The target was a band gap of 2.90 eV for TaAsO4 (Pnna), with a tolerance of 0.01 eV, and the setting to find was the share of As replaced by Sb. All runs used PBE in the unnamed plane-wave code. Runs were possible at 0, 25, 50, 75 and 100 % and at no other settings.

The starting point was 100 %, and the run there gave 3.07 eV.

The result from the first run, made at an end setting, was too high. Because no setting existed past that end, the search could only continue in one direction, and 50 % gave 2.95 eV.

The last two runs, joined by a straight line, pointed to about 29 %. The closest setting I could use was 25 %, and it gave 2.90 eV.

That matched the target of 2.90 eV within the tolerance, so I stopped.